The task is to find the biaxial strain in the (11-20) plane that gives GaInO3 (R32) a volume per atom of 11.145 Å³. The result may differ from the target by 0.009 Å³. Each run uses PET-OMAD-S in UPET. Runs can be carried out at -1.5, -1, -0.5 and 0 % and at no other settings.

At 0 %, the first run gives 11.211 Å³.

The current value is too high. From physics, stretching a crystal usually gives it more volume. The search therefore moves to -0.5 %. This run gives 11.151 Å³.

This is within the tolerance of the target. The search stops here.